Using the chgnet package with CHGNet 0.3.0, we locate the biaxial strain in the (001) plane at which HfTiSi2 (Pmc2_1) reaches a mean nearest-neighbour distance of 2.5282 Å to within 0.0010 Å. The available settings are limited to -1.5, -0.75, 0, +0.75 and +1.5 %.

The first run, at 0 %, gives 2.5350 Å. So far the result is too high. From physics, stretching a crystal usually moves its atoms apart. This points to -0.75 %, and the run gives 2.5277 Å.

The result meets the target of 2.5282 Å within the tolerance, so the search stops after two runs. An interpolation between the runs places exactly 2.5282 Å at about -0.699 %.